At which biaxial strain in the (001) plane does the volume per atom of Zr3HfO8 (P-4m2) reach 11.086 Å³, within 0.020 Å³? rev-vdW-DF2 calculations in VASP are used to find out. Only -0.8, 0, +0.8 and +1.6 % can be used as settings for the runs.

The first run, at 0 %, gives 11.233 Å³. The search moves to -0.8 %, because the value is too high and stretching a crystal usually gives it more volume. The result there is 11.093 Å³. That matches the target of 11.086 Å³ within the tolerance, and the search stops here.